# Selection of crystals of space group C2/m by minimum direct gap

Which of 9 crystals of space group C2/m has a minimum direct gap of 3.163 eV, within 0.200 eV? The minimum direct gap is calculated for one candidate at a time with r2SCAN+rVV10 in the unnamed code.

Earlier calculations give the following formation energies for the candidates.

```
candidate,formation energy (eV/atom)
Sc4BN5,-1.409
Nb4Cu2O11,-2.413
SnBiSbTe4,-0.226
ScIn2Cu3O6,-1.764
Y2Si2O7,-3.557
Ba2LaNbO6,-3.359
Lu2Si2O7,-3.536
Sc2O3,-3.846
Sc6GaN7,-1.959
```

Candidates are selected according to a trend among crystals of space group C2/m: earlier results show that a higher formation energy mostly goes with a smaller minimum direct gap.

Starting with Lu2Si2O7, the result is 5.225 eV. Too high, so the search turns to a higher formation energy, choosing Nb4Cu2O11 (-2.413 eV/atom), which gives 0.690 eV. A straight line through the last two results puts the target at a formation energy of about -3.025 eV/atom. Of those left, Ba2LaNbO6 comes nearest (-3.359 eV/atom) and gives 3.721 eV. The results so far and the search rule place the sought crystal at a formation energy between -3.359 eV/atom and -2.413 eV/atom, but none of the remaining candidates falls in this range. The closest result, 3.721 eV, was obtained for Ba2LaNbO6.